Which of the crystals that contain indium has the elastic constant C44 I want?

Here the task is to find, among 12 crystals that contain indium, a crystal whose elastic constant C44 is 62.11 GPa, with a tolerance of 2.00 GPa. Each candidate is calculated separately with LDA, running CP2K. Here is the mean nearest-neighbour distance of each candidate, as found in earlier calculations.

```
candidate,structure,mean nearest-neighbour distance (Å)
GaInS3,R3c,2.399
GaInP2,P3m1,2.404
GaInN2,P3m1,1.985
AlIn2AsP2,P3m1,2.473
InBP2,P-4m2,2.198
In3BN4,P-43m,1.820
ScInGeTe4,R3m,2.833
InSb,rock salt,2.999
In4Sb3P,P-4m2,2.711
GaInS2,R3m,2.414
AlGaInP3,P3m1,2.367
GaInS2,P-6m2,2.413
```

Among crystals that contain indium, a larger mean nearest-neighbour distance has mostly gone with a lower elastic constant C44 in earlier results, so I let that steer the search.

Starting with In4Sb3P, I get 31.24 GPa. The result is too low. The next candidate should have a smaller mean nearest-neighbour distance, so I take AlGaInP3, with 2.367 Å, and obtain 39.27 GPa. The value falls short, so I look for a smaller mean nearest-neighbour distance and pick InBP2, at 2.198 Å. Its result is 53.43 GPa. From a linear estimate based on the last two results, the target should lie near a mean nearest-neighbour distance of 2.094 Å. The closest remaining candidate is GaInN2 (1.985 Å). It gives 62.42 GPa. That meets the target 62.11 GPa within the tolerance, so the search ends with this crystal.